# A target shear modulus among crystals of space group R3c

The goal is a shear modulus of 94.66 GPa, with a tolerance of 2.00 GPa, among 14 crystals of space group R3c. We work through them one by one with MACE-MPA-0+D3(BJ) calculations in MACE. Earlier calculations give us the volume per atom for each candidate. They are collected here:

\begin{tabular}{lr}
\hline
candidate & volume per atom (Å³) \\
\hline
LiTaO3 & 10.57 \\
NaBiO3 & 13.42 \\
LuYO3 & 13.95 \\
LuGaO3 & 11.33 \\
GdGaO3 & 11.27 \\
HfZnO3 & 11.71 \\
MgTiO3 & 10.34 \\
GaInO3 & 11.21 \\
ScAlO3 & 9.79 \\
LiNbO3 & 10.81 \\
AlInO3 & 10.32 \\
ZrZnO3 & 11.97 \\
ScInO3 & 12.39 \\
ScGaO3 & 10.73 \\
\hline
\end{tabular}

The choice is guided by earlier results for crystals of space group R3c, in which a larger volume per atom mostly came with a lower shear modulus.

For the first run we take ScAlO3 and get 105.22 GPa. The result is above the target, so we pick a crystal with a larger volume per atom, namely LiTaO3 at 10.57 Å³, and get 89.65 GPa. A straight line through the last two results puts the target at a volume per atom of about 10.32 Å³. Of the crystals left, AlInO3 comes nearest with 10.32 Å³, and it gives 95.72 GPa. This is close enough to the target of 94.66 GPa, so the search can stop with this crystal.